The aim is to establish the pressure for which the minimum direct gap of RbI (rock salt) lies within 0.02 eV of 4.59 eV. To this end, runs at several settings were made with MS2 in GPAW. It should be understood that results can be obtained solely at 0, 0.5, 1 and 1.5 GPa.

Starting at 0 GPa, one obtains 4.53 eV. The next run uses 1 GPa and gives 4.72 eV. It was chosen because the first run, at a setting at one end of the range, had given a value that was too low, which left only settings on one side. Drawing a straight line through the two most recent results, one expects the target at roughly 0.32 GPa. At 0.5 GPa, the nearest setting to this, the value is 4.63 eV. No available setting meets the tolerance. The results for 0 GPa and 0.5 GPa, which are neighbours, enclose the target of 4.59 eV, and linear interpolation between them places it at about 0.30 GPa. The nearest result is that of 0.5 GPa, namely 4.63 eV.